Here the task is to tune the biaxial strain in the (010) plane until the minimum direct gap of BaTiO3 (Amm2) is 4.185 eV, within 0.020 eV. The runs are done with G0W0@PBE in VASP. For the geometry, we used structures that had already been relaxed with PBE. Keep in mind that runs exist for -4.5, -3, -1.5 and 0 % only.

Our first run is at 0 %. The result is 4.512 eV. Our first run sat at the end of the range of settings, and its value came out too high. Only settings on one side remain, so we try −1.5 % next, which gives 4.431 eV.

The result moved the right way without reaching the target. A run further on, at −3 %, gives 4.325 eV. From a straight line through the last two points, the target should lie near −5.0 %. The closest setting we can use is −4.5 %, and there the result is 4.177 eV. This lies within the tolerance of the target, so no further runs are needed.

Here are all of these runs together, in the order we carried them out.

```
strain (%)  minimum direct gap (eV)
0                             4.512
−1.5                          4.431
−3                            4.325
−4.5                          4.177
```